# Searching films with (110) faces that contain oxygen for a target band gap

The search covers 15 films with (110) faces that contain oxygen. The goal is a band gap of 2.7 eV, within 0.2 eV. Each candidate is calculated in turn with r2SCAN in the unnamed code.

The candidates and their mean nearest-neighbour distances from earlier calculations are listed in the table.

| candidate | crystal structure | film | mean nearest-neighbour distance (Å) |
|---|---|---|---|
| AuO(110) | P2_1/c | 14.0 Å | 2.011 |
| ThGeO4(110) | I4_1/amd | 12.8 Å | 1.855 |
| TiO2(110) | C2/m | 10.7 Å | 1.824 |
| Ba3ZnN2O(110) | P4/mmm | 5.7 Å | 2.236 |
| ZnCdO2(110) | – | 9 Å, Cd at the surface | 2.161 |
| ZrO2(110) | P2_1/c | 10.9 Å | 2.044 |
| Li2VO2F(110) | C2/m | 7.9 Å | 1.910 |
| ZrTi2N2O(110) | I4mm | 8.7 Å | 2.100 |
| SnSiO4(110) | C222_1 | 15.4 Å | 1.681 |
| MgO(110) | rock salt | 16.4 Å | 2.062 |
| Mg2V2O7(110) | C2/m | 15.1 Å | 1.766 |
| Mg5Zn2O7(110) | – | 10 Å, Zn at the surface | 2.058 |
| Th5Si5Se4O16(110) | – | 13 Å, Se at the surface | 1.846 |
| ZnMoO4(110) | P2/c | 10.8 Å | 1.820 |
| Ti4CO(110) | I4_1md | 9.9 Å | 2.067 |

Earlier results on films with (110) faces that contain oxygen give a trend. Where the mean nearest-neighbour distance is larger, the band gap is mostly smaller. The choice of candidate follows it. The search starts with Th5Si5Se4O16(110). The result is 2.0 eV. Since this falls short of the target, the search moves to a smaller mean nearest-neighbour distance. Mg2V2O7(110) has 1.766 Å and gives 3.1 eV. A straight line through the last two results puts the target at a mean nearest-neighbour distance of about 1.795 Å. Of the candidates left, ZnMoO4(110) is closest, at 1.820 Å. It gives 2.6 eV. This is the crystal sought. The search took three runs.